Among 11 crystals that contain silicon, a crystal with a minimum direct gap of 0.52 eV, within 0.09 eV, is sought. Candidates are calculated one after another with WC, using FLEUR MaX-R8.1. Structural relaxation had been performed separately, with PBEsol, before the values reported here were computed.

The mean atomic mass is already known for each candidate and is listed in the following table.

| candidate | structure | mean atomic mass (u) |
|---|---|---|
| OsSi | P2_13 | 109 |
| SiGe5 | P3m1 | 65 |
| SnSiO4 | I4_1md | 35 |
| SiGe | I-4m2 | 50 |
| Si2GeSnO8 | Cmm2 | 31 |
| GeSiC2 | P-4m2 | 31 |
| Mg2SiO4 | spinel | 20 |
| Si5Ge | Imm2 | 36 |
| Si5GeN8 | R-3m | 23 |
| Si3Ge5 | P3m1 | 56 |
| SnSiO4 | I4_1/amd | 35 |

Among crystals that contain silicon, earlier results indicate that a higher mean atomic mass mostly goes with a smaller minimum direct gap. The search uses this as a guide. For Si3Ge5, the first candidate, the result is 0.17 eV. To bring the result up, a candidate with a lower mean atomic mass is needed. The next calculation is for SiGe, with a mean atomic mass of 50 u, and gives 0.47 eV. The result matches the target of 0.52 eV within the tolerance, so this crystal is the one sought, found after two runs.